This search goes through 12 crystals that contain magnesium, calculating one elastic constant C11 at a time with MACE-MPA-0 in MACE 0.3.16, until one comes within 6.00 GPa of 71.66 GPa.

The table below collects the formation energy of the candidates, taken from earlier calculations.

```
candidate          formation energy (eV/atom)
MgCu5O6 (P3m1)                         −0.922
Mg3HgTe2S2 (P3m1)                      −0.878
Mg3SiSe (P3m1)                         −0.326
MgSiAs2 (R-3m)                         −0.138
MgGeSn2O6 (R3)                         −1.803
MgTiGeSnO6 (R3)                        −2.244
MgZn2HgS4 (P3m1)                       −0.771
PrMg3 (Fm-3m)                          −0.120
MgHg4S5 (R3m)                          −0.385
Mg4CdTe5 (R3m)                         −0.818
Mg4InSb (R-3m)                         −0.152
MgMnSe2 (R3m)                          −0.850
```

The choice of candidate is guided by earlier results for crystals that contain magnesium, in which a higher formation energy mostly came with a lower elastic constant C11.

The first candidate is MgTiGeSnO6, with an elastic constant C11 of 221.50 GPa.

Since the result is above the target, we look for a higher formation energy. MgZn2HgS4, at −0.771 eV/atom, gives 87.61 GPa.

The linear estimate from the last two results is a formation energy of about −0.596 eV/atom. The closest remaining candidate is MgHg4S5, with −0.385 eV/atom, and it yields 71.11 GPa.

That is close enough to 71.66 GPa, and the search among the crystals is complete.